The aim of this part of the work was to locate the strain along [110] under uniaxial stress for which the uniaxial stress of Hf2SiSnO8 (I-4m2) equals −2.954 GPa within a tolerance of 0.300 GPa. The calculations were carried out with PET-OMAD-S in UPET. Since runs are possible only at -2.4, -1.2, +1.2 and +2.4 %, the answer is restricted to these values.

We began at +2.4 %, where the calculation yields 3.130 GPa. It is known that more stretching needs more tensile stress. As the current result was too high, this pointed to +1.2 % as the next setting, and the run there gave 1.552 GPa. From a linear estimate through the previous two runs, the target should lie at about −2.2 %. The closest setting that can be used is −2.4 %, and it gives −2.874 GPa. This value lies within the tolerance, so the search was complete after three runs.